Setting the density of Cs2AgBiF6 (Fm-3m) by adjustment of share of Cs replaced by Rb

Calculations with PBEsol in CP2K 2026.2 are used to find the share of Cs replaced by Rb that brings the density of Cs2AgBiF6 (Fm-3m) to 5.14 g/cm³ within 0.03 g/cm³. Calculations are available only at the following settings: 0, 25, 50, 75 and 100 %.

The starting point is 100 %. The result there is 4.99 g/cm³. The opening run was placed at the end of the range and returned a value below the target. This leaves candidate settings on one side only. The run at 50 % follows and yields 5.30 g/cm³. From a straight line through the previous two points, the target should be reached at roughly 76 %. The next run, at 75 %, gives 5.15 g/cm³. This satisfies the tolerance, and the search is concluded.